Search over biaxial strain in the (0001) plane for a prescribed c-axis product of resistivity and mean free path of Zn (hcp)

To identify the biaxial strain in the (0001) plane giving a c-axis product of resistivity and mean free path of 8.21 ×10⁻¹⁶ Ω m² (tolerance 0.10 ×10⁻¹⁶ Ω m²) for Zn (hcp), we performed PBEsol calculations in VASP 6.6.1 at several settings. Runs are available at -2.4, -1.2, 0, +1.2 and +2.4 % and at no other settings.

The first run, at 0 %, gives 7.00 ×10⁻¹⁶ Ω m². As the result lies below the target and one point alone does not show which way to proceed, we tried -1.2 % next, obtaining 7.15 ×10⁻¹⁶ Ω m². As the value moved towards the target without reaching it, we went on to -2.4 %, where the result is 8.19 ×10⁻¹⁶ Ω m². This lies within the tolerance, and the search ends here.